## The longitudinal speed of sound across crystals of four elements and the crystal closest to a target

Which of these 14 crystals of four elements has a longitudinal speed of sound of 3.53 km/s, within 0.20 km/s? We calculate the longitudinal speed of sound one candidate at a time with PBEsol in VASP. For each candidate, the mean nearest-neighbour distance is already known from earlier calculations, as listed here.

| candidate | structure | mean nearest-neighbour distance (Å) |
|---|---|---|
| BaTaAsO2 | P4/mmm | 2.350 |
| LaScAl2O6 | P4/mmm | 1.982 |
| AlGa3In2N6 | P31m | 1.950 |
| Al2GaSb2P | P3m1 | 2.510 |
| YScNi2Bi2 | P-4m2 | 2.710 |
| LaNi2B2C | I4/mmm | 1.887 |
| GaInAsP | Pm | 2.426 |
| Cd2Hg3Te4Se | Imm2 | 2.754 |
| Mg2ZnCdSe4 | R-3m | 2.710 |
| Al2GaAsN2 | I-4m2 | 2.030 |
| LuInCuAu | F-43m | 2.880 |
| Mg6TeSO12 | R-3 | 1.863 |
| Al3InSb2As2 | Pmm2 | 2.559 |
| HfSi2GeO8 | Pmmm | 1.837 |

For crystals of four elements, earlier results point to a pattern: when the mean nearest-neighbour distance is larger, the longitudinal speed of sound is mostly lower. We choose candidates with that in mind. We start with LaNi2B2C: 6.25 km/s. That is too high, so the next pick has a larger mean nearest-neighbour distance: Al2GaSb2P, at 2.510 Å. It gives 4.97 km/s. Above the target, so a larger mean nearest-neighbour distance is next: LuInCuAu with 2.880 Å. Result: 3.47 km/s. This is the crystal we were after, found after three runs.